Searching crystals that contain zinc for a target formation energy

The question here is which of 8 crystals that contain zinc has a formation energy of -1.054 eV/atom, within 0.040 eV/atom, with the formation energy calculated for one candidate at a time at the PBE+D3 level in CP2K.

Earlier calculations provide the mean nearest-neighbour distance for every candidate, as summarised below.

```
candidate,structure,mean nearest-neighbour distance (Å)
Zn4P2S,P4/mmm,2.479
ZnIn2S4,I-4,2.395
ZnPbAsP,P3m1,2.508
MgZn3HgTe5,R3m,2.689
Zn2Cd2SeS3,Pm,2.420
ZnAl2S4,I-4,2.274
Zn3CdHg2Te6,Cm,2.710
ZnBi2S4,I-42d,2.494
```

Earlier results for crystals that contain zinc show that those with a larger mean nearest-neighbour distance mostly have a higher formation energy, and this trend guided the choice of candidates. The search starts with Zn2Cd2SeS3, for which the calculation gives -0.752 eV/atom. Because the last value is too high, ZnAl2S4 is chosen next for its smaller mean nearest-neighbour distance of 2.274 Å, yielding -1.171 eV/atom. As the result falls short of the target, the search turns to a crystal with a larger mean nearest-neighbour distance, namely ZnIn2S4 (2.395 Å), and obtains -0.792 eV/atom. Taken together, the results obtained so far and the rule that guided the search place the desired crystal at a mean nearest-neighbour distance between 2.274 Å and 2.395 Å, yet none of the untried candidates falls within that window. The closest value came from ZnAl2S4, at -1.171 eV/atom.